Controlling the mean nearest-neighbour distance of Zn3CdSe2S2 (R3m) through the biaxial strain in the (11-20) plane

We searched for the biaxial strain in the (11-20) plane that brought the mean nearest-neighbour distance of Zn3CdSe2S2 (R3m) to 2.414 Å, within 0.002 Å, using r2SCAN calculations performed with the unnamed plane-wave code. The grid of settings comprised -1.2, 0, +1.2 and +2.4 % only.

The first run, at 0 %, gave 2.394 Å. The run so far had given a value that was too low. The next setting, +1.2 %, was taken on the side indicated because stretching a crystal usually moves its atoms apart. It yielded 2.407 Å. A straight line through the last two runs reached the target at about +1.8 %. The nearest available setting was +2.4 %, which gave 2.419 Å. No available setting reproduced the target of 2.414 Å within the tolerance. It lay between the results for the neighbouring settings +1.2 % and +2.4 %. The better of these was +2.4 %, with 2.419 Å, and a straight line through both results crossed the target at approximately +1.9 %.

The table below lists the complete set of runs, ordered as they were carried out.

| strain (%) | mean nearest-neighbour distance (Å) |
|---|---|
| 0 | 2.394 |
| 1.2 | 2.407 |
| 2.4 | 2.419 |